### Adjustment of biaxial strain in the (001) plane to meet a volume per atom specification for BaZrO3 (I4/mcm)

The task is to locate the biaxial strain in the (001) plane at which BaZrO3 (I4/mcm) reaches a volume per atom of 15.32 Å³, with a tolerance of 0.02 Å³. Calculations were done with PBE in VASP 6.6.1. Runs are available only at -1, -0.5, 0, +0.5 and +1 %.

The first run, at 0 %, gives 15.20 Å³. Current result: too low. It is known that stretching a crystal usually gives it more volume. That points to +0.5 %, which gives 15.31 Å³. This lies within tolerance of the target of 15.32 Å³, and the search ends after two runs.